At what thickness of a film with (11-20) faces does FeCo2 (P-6m2) get a density of states near the Fermi level of 0.917 states/eV per atom, within 0.008 states/eV per atom? Calculations with PBEsol in the unnamed code answer that. Keep in mind that calculations could only be done for 3.7, 4.9, 6.1 and 7.3 Å.

First try: 6.1 Å, which gives 0.971 states/eV per atom. That is too high, and one run doesn't show which way to go, so the second run is at 4.9 Å. It gives 1.043 states/eV per atom. That step went the wrong way, so the next run is at 7.3 Å, on the other side. It gives 0.922 states/eV per atom. That is within tolerance of the target, so the search stops here.

Below is each run mentioned above, listed in the order it was made.

| thickness (Å) | DOS within 0.2 eV of the Fermi level (states/eV per atom) |
|---|---|
| 6.1 | 0.971 |
| 4.9 | 1.043 |
| 7.3 | 0.922 |